## Finding the biaxial strain in the (0001) plane that gives ZrTiSe2S2 (P3m1) its wanted volume per atom

This search asks at which biaxial strain in the (0001) plane ZrTiSe2S2 (P3m1) reaches a volume per atom of 21.01 Å³, within 0.07 Å³. The unnamed code with PBE+D3(BJ)-ATM supplies the values. Only the settings -4.5, -3, -1.5 and 0 % are available for a run, and the search stays within them.

Starting at −3 %, we find 20.50 Å³. So far the value is too low. We know that stretching a crystal usually gives it more volume. This points to −1.5 % as the next setting, and it yields 21.00 Å³. The result falls within the tolerance, which completes the search.